## Screening crystals of space group P2_1/m for a target bulk modulus

Which of 12 crystals of space group P2_1/m has a bulk modulus of 176 GPa? A deviation of up to 7 GPa is accepted. The bulk modulus is computed with SevenNet-l3i5 in SevenNet 0.13.0, for one crystal after another. Earlier calculations give the volume per atom for every candidate. They are listed below.

| candidate | volume per atom (Å³) |
|---|---|
| NiPtSiGe | 14.56 |
| VCo2PdSi2 | 12.42 |
| BaCNClO | 20.27 |
| Ge2SnN4 | 14.18 |
| SiGeSnN4 | 13.43 |
| Pt2SiGe | 16.28 |
| MnCoB2 | 8.04 |
| Li2TaNbGe2O10 | 12.73 |
| CsLuSeS | 30.04 |
| MoTeO6 | 14.32 |
| Nb2NiPtSi2 | 14.56 |
| NiPdSi2 | 13.68 |

Among crystals of space group P2_1/m, a larger volume per atom mostly goes with a lower bulk modulus. The search uses this to choose the next candidate.

The first calculation is for Li2TaNbGe2O10. The bulk modulus is 96 GPa. This result is too low. The next candidate therefore has a smaller volume per atom. It is MnCoB2, with a volume per atom of 8.04 Å³. Its result is 265 GPa. From the two latest results, a linear estimate puts the target at a volume per atom of 10.51 Å³. The next candidate is VCo2PdSi2, whose volume per atom is 12.42 Å³. The calculation gives 190 GPa. The search is complete, and it did not find the wanted crystal. Its volume per atom should fall between 12.42 Å³ and 12.73 Å³, given the results and the rule used to choose candidates. No remaining candidate falls there. The closest result, 190 GPa, belongs to VCo2PdSi2. This took three runs in all.